The biaxial strain in the (0001) plane is sought at which Mo2TeSeS2 (P3m1) has an effective electron mass of 0.606 mₑ within 0.020 mₑ. Each run is an r2SCAN+D3(BJ) calculation in VASP. The accessible settings are limited to -3, -2, -1 and 0 %.

Starting at 0 % gives 0.670 mₑ.
Since the first run, at an extreme setting, came out too high, only the settings on one side remain. Setting -2 % follows and gives 0.534 mₑ.
By a straight line through the last two results, the target lies at about -0.9 %. Run at the nearest setting, -1 %: 0.566 mₑ.
Between the neighbouring settings -1 % and 0 %, the results pass the target 0.606 mₑ without either coming within the tolerance. Setting -1 % comes closest, with 0.566 mₑ. By linear interpolation the target would be reached at about -0.6 %.